The task is to find the strain along [001] under uniaxial stress at which K2SnCl6 (P4/mnc) has a minimum direct gap of 4.880 eV, within 0.010 eV, using PBE0@PBE in GPAW 26.7.0. Structural relaxation preceded these calculations and used r2SCAN. Calculations are available only at the following settings: -3, -1.5, 0, +1.5 and +3 %.

The search begins at 0 %, with a result of 4.829 eV.

This is too low, and one run does not show which way to go. A second run at +1.5 % gives 4.886 eV.

The value falls inside the tolerance around the target, 4.880 eV, and the search ends.

Exactly 4.880 eV would follow at about +1.34 %, by interpolation between the runs.